Search for the biaxial strain in the (110) plane that sets the density of Mn2AlGaGe2 (P4mm)

Using MACE-MPA-0 in MACE 0.3.16, runs at several settings of the biaxial strain in the (110) plane are made until the density of Mn2AlGaGe2 (P4mm) lies within 0.01 g/cm³ of 6.68 g/cm³. Calculations are available only at -2.4, -1.6, -0.8 and 0 %.

The search begins at -0.8 %, with a result of 6.62 g/cm³. It is known that stretching a crystal usually lowers its density. With the value so far too low, the search moves to -1.6 %, which yields 6.67 g/cm³. This run is within the tolerance, and the search concludes after two runs.